This section describes a search among 11 crystals with the zinc-blende structure for one whose linear thermal expansion coefficient at 300 K equals 3.76 ×10⁻⁶/K, within 0.10 ×10⁻⁶/K. Each candidate is calculated individually with LDA in Quantum ESPRESSO.

The table below lists the previously calculated Debye temperature for each of the candidates.

| candidate | elastic Debye temperature (K) |
|---|---|
| BeSe | 462 |
| BN | 1929 |
| BSb | 478 |
| TiN | 654 |
| GeC | 741 |
| BP | 1078 |
| InAs | 240 |
| AlSb | 286 |
| BeTe | 340 |
| GaAs | 341 |
| AlN | 930 |

Earlier results for crystals with the zinc-blende structure show that those with a higher Debye temperature mostly have a smaller linear thermal expansion coefficient at 300 K. This relation is used to guide the choice of candidates.

Starting with BP, the result obtained is 2.82 ×10⁻⁶/K. This is too low, so a crystal with a lower Debye temperature is chosen next: AlN, with a Debye temperature of 930 K. It gives 2.87 ×10⁻⁶/K. Being below the target, this result points to a crystal with a lower Debye temperature. TiN, whose Debye temperature is 654 K, gives 2.93 ×10⁻⁶/K. The value lies below the target. The search therefore moves to BeSe, whose Debye temperature of 462 K is lower, and obtains 6.51 ×10⁻⁶/K. A straight line through the last two results places the target at a Debye temperature of about 609 K. Of the remaining candidates, BSb comes closest, at 478 K, and gives 4.43 ×10⁻⁶/K. After five runs, the workflow stops with no result in the required range. The selection rule, applied to the values computed so far, indicates a Debye temperature between 478 K and 654 K for the wanted crystal. None of the candidates not yet computed lies in this range. The value closest to it is 4.43 ×10⁻⁶/K, obtained for BSb.